Objective: a surface energy of 0.743 J/m² ± 0.080 J/m² among 12 films with (110) faces. Method: PBE in VASP 6.6.1, one candidate per run.

Starting point: mean nearest-neighbour distance per candidate, from earlier calculations.

| candidate | crystal structure | film | mean nearest-neighbour distance (Å) |
|---|---|---|---|
| NbN(110) | I4_1md | 6.2 Å | 2.1338 |
| InSb(110) | zinc blende | 4.7 Å | 2.8271 |
| TiSi(110) | rock salt | 7.2 Å | 2.5153 |
| Fe2NiRu(110) | P4/mmm | 8.4 Å | 2.4606 |
| Ca2LiMg(110) | Heusler | 5.6 Å | 3.2633 |
| MgAg2(110) | C2/m | 5.9 Å | 2.8014 |
| HgSe(110) | zinc blende | 20.0 Å | 2.6736 |
| Al4CuPt(110) | Cmme | 4.5 Å | 2.5523 |
| CsRbSnBr6(110) | F-43m | 7.9 Å | 2.8740 |
| AlCo(110) | CsCl type | 22.2 Å | 2.4488 |
| SnS(110) | Pnma | 3.8 Å | 2.5883 |
| CePdBi(110) | half-Heusler | 12.1 Å | 2.8861 |

Earlier results for films with (110) faces show that those with a larger mean nearest-neighbour distance mostly have a lower surface energy. This guides the choice of candidates. The search begins with HgSe(110), for which the result is 0.142 J/m². The result is too low. AlCo(110), with a smaller mean nearest-neighbour distance (2.4488 Å), follows and gives 2.118 J/m². Fitting a straight line to the last two results gives a mean nearest-neighbour distance near 2.6052 Å. SnS(110), with 2.5883 Å, is closest among those left and returns 0.200 J/m². A straight line through the two latest points meets the target near a mean nearest-neighbour distance of 2.5488 Å, so Al4CuPt(110) (2.5523 Å) is chosen. Result: 1.103 J/m². Status after four runs: no crystal found. The results and the search rule place the mean nearest-neighbour distance of the wanted crystal between 2.5523 Å and 2.5883 Å, and no remaining candidate has a mean nearest-neighbour distance there. Closest so far: Al4CuPt(110), with 1.103 J/m².